On the biaxial strain in the (001) plane needed for a given volume per atom in Ta3Nb3Br16 (Cm)

To find the biaxial strain in the (001) plane that brings the volume per atom of Ta3Nb3Br16 (Cm) to 25.01 Å³ within 0.03 Å³, runs with PBE+D3(BJ) in GPAW are made at several settings. Runs could be performed at -0.5, 0, +0.5 and +1 % and at no other settings.

At 0 %, the first run yields 25.18 Å³. Here the value was too high, and stretching a crystal usually gives it more volume. The next setting chosen on that basis was -0.5 %, giving 24.99 Å³. That result is within the tolerance, and no further runs were needed. An interpolation between the runs puts exactly 25.01 Å³ at about -0.447 %.